To see where the effective hole mass of Li4Br3Cl (Pm-3m) comes to 1.15 mₑ within 0.01 mₑ, I varied the shear strain between [001] and [110] and calculated each case with PBEsol in FLEUR. The atomic positions and cells were taken from a prior PBE relaxation. Of all the settings, only 0, +1.12, +2.25 and +3.38 % are open to me for runs.

At +3.38 %, the first result was 0.92 mₑ. The value from my first run was too low, and that run had used the last setting available in that direction. That left one side only, so I tried +2.25 % and got 0.94 mₑ. Still not far enough, so I pushed on to +1.12 %, which gave 0.98 mₑ. That moved toward the target, though not enough. I continued to 0 % and got 1.15 mₑ. This meets the target of 1.15 mₑ within the tolerance, and I ended the search after four runs.